Which strain along [010] under uniaxial stress gives Mg2PN3 (Cmc2_1) the minimum direct gap we want

I search for the strain along [010] under uniaxial stress that gives Mg2PN3 (Cmc2_1) a minimum direct gap of 4.941 eV, within 0.007 eV. The runs use r2SCAN in VASP 6.6.1. Keep in mind that the setup allows -2.4, -1.2, 0, +1.2 and +2.4 % and nothing else.

At 0 %, the first run comes out at 5.062 eV.
That is too high, and one run does not tell me which way to go, so I make a second run at -2.4 %. It gives 5.088 eV.
Since the last step moves away from the target, I run +2.4 % instead and get 4.939 eV.
That is within the tolerance, and the search stops here.
By interpolation between the runs, the value would be exactly 4.941 eV at about +2.36 %.